# Exercise: the biaxial strain in the (001) plane that gives ZrTi3Si4 (Pm) a chosen in-plane stress

Problem: for ZrTi3Si4 (Pm), which biaxial strain in the (001) plane brings the in-plane stress to 1.4 GPa within 0.3 GPa? Each trial is an r2SCAN calculation in VASP. We may compute the crystal at -1, -0.5, +0.5 and +1 % and at no other setting.

Start at +1 %: the result is 2.8 GPa. Because more stretching needs more tensile stress, a result that is too high calls for +0.5 % next. It gives 1.4 GPa. This matches 1.4 GPa within the tolerance, which ends the search.